# Search over biaxial strain in the (001) plane for the target in-plane stress of KMgF3 (cubic perovskite)

At what biaxial strain in the (001) plane does the in-plane stress of KMgF3 (cubic perovskite) reach -2.632 GPa, within 0.300 GPa? Calculations with PBEsol in VASP 6.6.1 were used to find out. Bear in mind that we can only look at -1.6, -0.8, +0.8 and +1.6 %, since those are the settings for which runs can be done here.

The search begins at +1.6 %, which gives 2.326 GPa. The value so far is too high. Since more stretching needs more tensile stress, the next setting to try is +0.8 %, which gives 1.216 GPa. A straight-line estimate through the last two runs lands at about -1.97 %. Since -1.6 % is the nearest available setting, that was run next, giving -2.784 GPa. That meets the target within the tolerance, which ends the search after three runs.